# Adjusting biaxial strain in the (10-10) plane to reach a set volume per atom for Li2NbBiO6 (R3)

For Li2NbBiO6 (R3), the biaxial strain in the (10-10) plane that gives a volume per atom of 11.08 Å³, within 0.03 Å³, is sought here with PBE in VASP 6.6.1. Calculations can be carried out only at the following settings: -2, -1, 0, +1 and +2 %.

Starting at 0 %, the result is 11.41 Å³. Because stretching a crystal usually gives it more volume, a value that is too high indicates which side to search next. The choice is −1 %, giving 11.25 Å³. Drawing a straight line through the last two results points to about −2.1 %. At −2 %, the nearest setting available, the result is 11.10 Å³. That result lies within the tolerance, so the search stops here after three runs.